Share of S replaced by Br as a means of setting the distance to the site's neighbours of BeS (zinc blende)

The aim is to determine the share of S replaced by Br for which BeS (zinc blende) attains a distance to the site's neighbours of 2.36 Å, within a tolerance of 0.02 Å. The calculations are carried out in VASP with SOGGA. Calculations are available only at the following settings: 0, 3.7, 6.25 and 12.5 %.

At 0 %, the initial calculation yields 2.09 Å. At the extreme setting used first, the value was too low. This leaves only the settings on one side to be tried. The run at 3.7 % gives 2.33 Å. Although the last step brought the value closer to the target, it was insufficient, and a run at 6.25 %, further along, follows. It yields 2.37 Å. The deviation from the target is within the tolerance, and the search stops here.